Calculations with r2SCAN in the unnamed code were used to find, among 12 films that contain lead, one whose electron affinity is 3.44 eV, within 0.09 eV. One candidate was calculated at a time. For each candidate the band gap was known beforehand from earlier calculations, as shown in the following table.

```json
[
  {"candidate": "Pb5Te2Se2S(11-20)", "crystal structure": "R3m", "film": "6.6 Å", "band gap (eV)": 0.8},
  {"candidate": "K2Ge2Pb2O7(10-10)", "crystal structure": "P-3", "film": "15.0 Å", "band gap (eV)": 2.9},
  {"candidate": "Pb2TeSe(001)", "crystal structure": "C2/m", "film": "14.5 Å", "band gap (eV)": 0.8},
  {"candidate": "Pb7SeS6(110)", "crystal structure": "C2/m", "film": "8.3 Å", "band gap (eV)": 1.4},
  {"candidate": "Pb7Se2S5(010)", "crystal structure": "C2/m", "film": "8.5 Å", "band gap (eV)": 0.8},
  {"candidate": "Ba2SnPbO6(100)", "crystal structure": "–", "film": "9 Å, O at the surface", "band gap (eV)": 0.9},
  {"candidate": "Pb5Te3Se2(11-20)", "crystal structure": "R-3m", "film": "6.7 Å", "band gap (eV)": 0.3},
  {"candidate": "SnPbTeS(11-20)", "crystal structure": "R3m", "film": "11.0 Å", "band gap (eV)": 0.6},
  {"candidate": "CaPbH4(100)", "crystal structure": "Pmn2_1", "film": "5.4 Å", "band gap (eV)": 1.7},
  {"candidate": "SnPb3O6(11-20)", "crystal structure": "R-3", "film": "11.9 Å", "band gap (eV)": 1.2},
  {"candidate": "Ge2Pb3Te5(11-20)", "crystal structure": "–", "film": "11 Å, Ge at the surface", "band gap (eV)": 0.2},
  {"candidate": "Ca6Pb4S5F10(11-20)", "crystal structure": "–", "film": "10 Å, Pb at the surface", "band gap (eV)": 2.6}
]
```

For films that contain lead, a larger band gap has been found in earlier results to go mostly with a smaller electron affinity. The choice was guided by this.

A value of 2.56 eV was obtained for Ca6Pb4S5F10(11-20), the first candidate. Too low a result was obtained, and the next candidate, CaPbH4(100), was picked for its smaller band gap of 1.7 eV. Its result is 2.48 eV. Against the rule of thumb, CaPbH4(100) took the result further from the target. Evidently the band gap is not the only thing that matters, and the search went on. To bring the result up, Pb5Te2Se2S(11-20) was taken next, as its band gap of 0.8 eV is smaller. It gave 3.90 eV. A straight line through the last two results puts the target at a band gap of about 1.1 eV. Of the candidates left, SnPb3O6(11-20) comes nearest (1.2 eV), and it gave 4.29 eV. For SnPb3O6(11-20), the result went the wrong way, which shows that the band gap does not decide everything. The search was continued from there. To bring the result down, Pb7SeS6(110) was taken next, as its band gap of 1.4 eV is larger. It gave 3.43 eV. With this value the target of 3.44 eV is reached within the tolerance, and this crystal was taken as the answer after five runs.